Target band gap among crystals that contain sulfur

Calculations with PBEsol in GPAW were made, one candidate at a time, to find which of 15 crystals that contain sulfur had a band gap of 0.46 eV within 0.09 eV.

For each candidate the volume per atom was known from earlier calculations, as listed in the following table.

| candidate | structure | volume per atom (Å³) |
|---|---|---|
| Mg2Cd2TeS3 | P3m1 | 25.7 |
| KGaTeS | R3m | 33.9 |
| GeSnTe2S2 | C2 | 30.5 |
| Cd2Pb2TeSe2S | P4/mmm | 25.9 |
| Pb4Te2SeS | P2/m | 29.9 |
| NiPbS2 | P-3m1 | 18.2 |
| CoNiPbS4 | Cm | 18.7 |
| LiAgS2 | Pnnm | 18.0 |
| ScAlCdTe2S2 | C2 | 28.6 |
| Cs2GeCS | P-6m2 | 26.4 |
| Pd3PtSe4S4 | P-1 | 20.2 |
| Ca2SeS | P-6m2 | 29.3 |
| Ge2TeS | P4/mmm | 22.6 |
| Cs4Au6S5 | P31m | 32.4 |
| Sn4Te2SeS | P2/m | 27.7 |

The candidates were ordered using earlier results for crystals that contain sulfur: in those, a larger volume per atom mostly meant a larger band gap.

For Sn4Te2SeS, the first candidate, the band gap came out as 0.00 eV. Too low, so the search moved to a larger volume per atom, choosing GeSnTe2S2 at 30.5 Å³. It gave 0.40 eV. The crystal sought had been found, after two runs.